Calculations with MACE-MPA-0 in MACE are made for one candidate at a time, to find which of 16 crystals that contain strontium has a formation energy of -2.554 eV/atom within 0.100 eV/atom.

The volume per atom of each candidate is known from earlier calculations and is listed below.

```
candidate       structure  volume per atom (Å³)
BaSrPb2O6            P4mm                  16.2
Sr2Zr7O16             R-3                  13.2
Sr2RuPbO6            I4/m                  14.5
Ba3SrTa2In2O12       I4mm                  14.8
Sr2NbAlO6            I4/m                  12.2
Sr2HfRuO6            C2/m                  13.3
SrLaInO4             I4mm                  15.6
SrCaHfRuO6            I-4                  12.9
Sr2HfTiO6          P4/mbm                  13.1
SrAl2GaAs            P3m1                  23.9
NaSrGa6            P4/mmm                  21.6
Sr6GeSnO2            Imm2                  26.6
SrCaTiRuO6           P4mm                  12.2
SrCaScTcO6          F-43m                  12.9
BaSrHfNbO6           Pmmm                  14.3
Sr2TaAlO6           Fm-3m                  12.1
```

Earlier results for crystals that contain strontium show that a larger volume per atom mostly goes with a higher formation energy. This is used to guide the choice. For BaSrPb2O6, taken first, the formation energy is found to be -1.801 eV/atom. As the value is too high, SrCaScTcO6 is calculated next, its volume per atom being smaller at 12.9 Å³. The result is -2.727 eV/atom. A straight line through the last two results places the target at a volume per atom of about 13.5 Å³. Of the remaining candidates, Sr2HfRuO6 comes nearest (13.3 Å³) and gives -2.734 eV/atom. Contrary to the rule of thumb, Sr2HfRuO6 gives a value further from the target, which shows that the volume per atom is not the only factor. The search goes on. As the value is too low, BaSrHfNbO6 is calculated next, its volume per atom being larger at 14.3 Å³. The result is -3.194 eV/atom. The result for BaSrHfNbO6 moved away from the target, against the rule of thumb, so the volume per atom is not all that counts. The search is continued. As the value is too low, SrLaInO4 is calculated next, its volume per atom being larger at 15.6 Å³. The result is -2.648 eV/atom. For SrLaInO4, the result of -2.648 eV/atom meets the target of -2.554 eV/atom. The search required five runs.